Which of 10 crystals that contain nitrogen has a band gap of 4.2 eV, within 0.2 eV? The band gap is calculated with PBE in GPAW 26.7.0, one candidate at a time. The calculations used structures previously relaxed with PBEsol.

The mean atomic mass of each candidate is already known and is listed below.

| candidate | structure | mean atomic mass (u) |
|---|---|---|
| GaW3N | Pm-3m | 127 |
| Li2CN2 | I4/mmm | 11 |
| Si2GeSn3N8 | Imm2 | 43 |
| Al2In2Sb2PN | P3m1 | 72 |
| BC2N | P222_1 | 12 |
| GaSb5As2N4 | P31m | 74 |
| Si5GeN8 | Pm | 23 |
| Al2Ga3InN6 | P1 | 38 |
| Zr5TiN6 | C2/m | 49 |
| Ge2N2O | Imm2 | 38 |

As a guide, earlier data on crystals that contain nitrogen show that the band gap is mostly smaller for those whose mean atomic mass is higher. The calculation for BC2N, chosen first, gives a band gap of 2.1 eV. Too low. Moving to a lower mean atomic mass, the next candidate is Li2CN2 (11 u), with a result of 4.3 eV. This matches the target within the tolerance, so this crystal is the one sought.